Calculations with PET-MAD-S 1.6 in UPET 0.3.1 are used to find the biaxial strain in the (0001) plane at which the volume per atom of GaInSbP (P3m1) comes to 28.02 Å³, within 0.08 Å³. The choice of setting is confined to -2, -1, 0, +1 and +2 %, as runs cannot be performed anywhere else.

A first run was made at 0 %, giving 27.36 Å³. With the value so far being too low, the search is moved towards +1 %, because stretching a crystal usually gives it more volume. This run gives 27.78 Å³. Drawing a straight line through the last two results gives about +1.6 % for the target. At +2 %, the nearest setting available, 28.19 Å³ was found. Between the neighbouring settings +1 % and +2 %, the results pass the target of 28.02 Å³, yet neither is within the tolerance. It is estimated by linear interpolation that the target is reached at about +1.6 %. The closest value obtained is 28.19 Å³, with +2 %.